# Formation energy of crystals that contain silicon: screening for a target value

One candidate at a time, optPBE-vdW calculations in VASP are used to find which of 15 crystals that contain silicon reaches a formation energy of -0.5071 eV/atom, to within 0.0200 eV/atom.

The mean atomic mass, already known, is listed for each candidate:

| candidate | structure | mean atomic mass (u) |
|---|---|---|
| ZnCuAgSiSe4 | I-4 | 72.6 |
| CuAgHgSiSe4 | I-4 | 89.5 |
| Ni3IrSi8 | Pm-3m | 49.4 |
| SiBPN4 | R3 | 18.0 |
| Zn2SiSnSb4 | I-4 | 95.6 |
| SiTeS | Ima2 | 62.6 |
| TiPdSiGe | Pmn2_1 | 63.8 |
| Ti2NbSi4Ge2 | C222 | 49.6 |
| TiCoSiGe | Pmn2_1 | 51.9 |
| Si2Te3S | Cm | 78.5 |
| Ru2SiGe | P-3m1 | 75.7 |
| Ru2SiGe | P3m1 | 75.7 |
| SiSbTe3 | R-3 | 106.5 |
| Al2Si2TeS | P2/m | 45.0 |
| SiGe3Sn2 | P3m1 | 80.6 |

Among crystals that contain silicon, earlier results indicate that a higher mean atomic mass mostly goes with a higher formation energy. The choice of candidates was guided by this.

TiPdSiGe is calculated first: -0.3619 eV/atom.

Since the result is too high, Ni3IrSi8 follows, its mean atomic mass being lower at 49.4 u. It gives -0.2968 eV/atom.

Contrary to expectation, Ni3IrSi8 lies further from the target. So the mean atomic mass alone does not decide the outcome, and the search goes on. To bring the value down, SiBPN4 is calculated (mean atomic mass 18.0 u, lower): -0.8658 eV/atom.

From a straight line through the latest two points, a mean atomic mass of about 37.8 u is expected. Al2Si2TeS (45.0 u) is calculated next: -0.5045 eV/atom.

The crystal sought is therefore this one. No further candidates were examined.